# Control of band gap in Li2GeTeO6 (R3) by biaxial strain in the (11-20) plane

At which biaxial strain in the (11-20) plane does the band gap of Li2GeTeO6 (R3) reach 1.831 eV, within 0.008 eV? This is answered by calculations with PBE in VASP 6.6.1. The admissible settings are -1.5, -1, -0.5 and 0 %, and no values between them are computed.

A first calculation at 0 % gives 1.773 eV. Since the first run sat at the end of the available range and fell short of the target, the remaining candidates all lie on one side. -1 % is taken next and yields 1.887 eV. From a linear estimate based on the last two runs, the target should be reached at roughly -0.51 %. The nearest available setting is -0.5 %, so the next run is made there. It gives 1.831 eV. The result lies within the tolerance of the target value, and the search stops after three runs.